## Finding a crystal with a chosen minimum direct gap among crystals of space group C2/m that contain oxygen

This search covers 9 crystals of space group C2/m that contain oxygen. The goal is a minimum direct gap of 3.193 eV, within 0.200 eV. Candidates are calculated one at a time with HISS+SOC in the unnamed code. The mean nearest-neighbour distance of each candidate was calculated earlier. The next table gives these values.

| candidate | mean nearest-neighbour distance (Å) |
|---|---|
| SrW2O6 | 1.952 |
| MgP2O6 | 1.566 |
| MgNb2O6 | 1.857 |
| BaW2O6 | 1.972 |
| MgBi2O6 | 1.995 |
| MgAs2O6 | 1.698 |
| MgSb2O6 | 1.913 |
| MgV2O6 | 1.712 |
| MgTa2O6 | 1.872 |

Earlier data on crystals of space group C2/m that contain oxygen help here. In these, the minimum direct gap is mostly smaller where the mean nearest-neighbour distance is larger. This tells us which candidate to try.

The first candidate is MgP2O6. Its minimum direct gap comes out as 8.766 eV.

The last result is too high. We therefore try SrW2O6, whose mean nearest-neighbour distance of 1.952 Å is larger. This gives 3.127 eV.

The value agrees with 3.193 eV within the tolerance. So this crystal is the one we wanted.